We search for the pressure that brings the volume per atom of CaAl2 (cubic Laves) to 20.903 Å³ within 0.030 Å³, using vdW-DF-cx in SIESTA 5.4.2. Runs are available at 0, 0.5, 1, 1.5 and 2 GPa and at no other setting.

The search begins at 0 GPa, which gives 21.074 Å³. It is known that pressure lowers the volume per atom. As the present result is too high, the search continues with 0.5 GPa and finds 20.896 Å³.

This falls inside the tolerance, and no further run is needed. An interpolation between the runs places exactly 20.903 Å³ at about 0.480 GPa.